The electron affinity of SnS2 (single layer) is to be brought to 5.21 eV, within 0.01 eV, by choosing the biaxial strain in its plane. Calculations use PBE+D3 in PySCF 2.15.1. Before these calculations, the structures were relaxed with PBEsol. Only the settings 0, +1, +2 and +4 % are available for calculation.

Starting at +2 %, the result is 5.30 eV. Too high a value results. A second run at +1 % is made to find the direction and gives 5.26 eV. A linear estimate gives about -0.2 %. The nearest setting that can be used is 0 %. It gives 5.21 eV. The deviation from 5.21 eV is within the tolerance. In total, the search took three runs.